Search for a target density among crystals of space group P-31m

Calculations with PBE in Quantum ESPRESSO, made for one candidate at a time, are used to identify which of 10 crystals of space group P-31m has a density of 4.037 g/cm³, within 0.100 g/cm³. Each candidate's mean atomic mass, known beforehand, is given in the following table.

```
candidate   mean atomic mass (u)
CaSb2O6                       42
ScGaCu2O4                     38
BaSb2O6                       53
Li2NbF6                       25
TiCr2Mo3N6                    44
SrSb2O6                       47
Ag5Pb2O6                      81
HgSb2O6                       60
CaAs2O6                       32
Li2SnF6                       27
```

Previous results show a trend within crystals of space group P-31m: a higher mean atomic mass mostly goes with a higher density. The search uses this to choose.

First in line is ScGaCu2O4. Its calculated density is 5.205 g/cm³. This is too high, so a crystal with a lower mean atomic mass comes next: Li2NbF6, whose mean atomic mass is 25 u. It gives 3.604 g/cm³. The last two results, on a straight line, point to a mean atomic mass near 29 u. Among the candidates not yet calculated, Li2SnF6 (27 u) lies nearest and gives 4.021 g/cm³. Since its value falls within the tolerance, this crystal is the one sought.